## Finding the biaxial strain in the (110) plane that gives Ti3Cu (Cu3Au type) the wanted strain normal to the plane

We seek the biaxial strain in the (110) plane at which Ti3Cu (Cu3Au type) attains a strain normal to the plane of 1.017 % to within 0.100 %, determining it through SevenNet-0 calculations in SevenNet. Because runs can be performed only at -1, -0.5, +0.5 and +1 %, the discussion that follows is confined to these settings.

Starting at +0.5 %, one obtains -0.619 %. The result so far was too low, and since a crystal that is stretched in a plane usually gets thinner across it, the next run used -1 %, which gave 1.280 %.

The values at -1 % and +0.5 % fall on either side of the target, which leads to a calculation at -0.5 % between them, with the result 0.632 %. Although the neighbouring settings -1 % and -0.5 % bracket the target of 1.017 %, neither result lies within the tolerance, so no setting meets the requirement. Of the two, -1 % comes closest with 1.280 %, and linear interpolation places the target at about -0.80 %.